Finding a crystal with the wanted change in volume per atom among antimony-doped crystals

We look for a crystal with a change in volume per atom of 2.258 %, give or take 0.200 %, among 13 antimony-doped crystals. The change in volume per atom is computed for one candidate after another, with PBEsol in VASP.

From earlier calculations, the distance to the site's neighbours is already known for every candidate:

| candidate | crystal structure | defect | mean distance to neighbours (Å) |
|---|---|---|---|
| Au2Bi | cubic Laves | Sb-doped, cell of 24 atoms | 3.314 |
| ZnGa2O4 | spinel | Sb-doped, cell of 28 atoms | 2.153 |
| GeSn | zinc blende | Sb-doped, cell of 32 atoms | 2.695 |
| TiVO4 | P-42_1m | Sb-doped, cell of 24 atoms | 1.992 |
| MgZn4Te5 | R3m | Sb-doped, cell of 30 atoms | 2.581 |
| Ag3PS4 | Pmn2_1 | Sb-doped, cell of 32 atoms | 2.535 |
| ZnCd4Te5 | R3m | Sb-doped, cell of 30 atoms | 2.691 |
| In3AsP2 | I-4m2 | Sb-doped, cell of 30 atoms | 2.755 |
| CdHgSeS | R3m | Sb-doped, −3% biaxial strain in the (0001) plane, cell of 28 atoms | 2.670 |
| LaCuTeO | P4/nmm | Sb-doped, cell of 32 atoms | 2.566 |
| Al2O3 | R-3c | Sb-doped, cell of 40 atoms | 2.203 |
| MgZnSiO4 | Imma | Sb-doped, cell of 28 atoms | 2.176 |
| Ta2NbN3 | P-62m | Sb-doped, cell of 36 atoms | 2.307 |

In earlier results for antimony-doped crystals, the ones whose distance to the site's neighbours is larger mostly have a change in volume per atom that is smaller, so the distance to the site's neighbours is a useful guide here.

First up is Sb-doped Al2O3, with a change in volume per atom of 4.148 %. Being too high, this points towards a larger distance to the site's neighbours. The candidate Sb-doped Ag3PS4, with a distance to the site's neighbours of 2.535 Å, gives 0.932 %. Following a straight line through the two latest results, we aim for a distance to the site's neighbours of about 2.398 Å. That points to Sb-doped Ta2NbN3 (2.307 Å), which gives 2.216 %. With that, the crystal we were after is found, after three runs.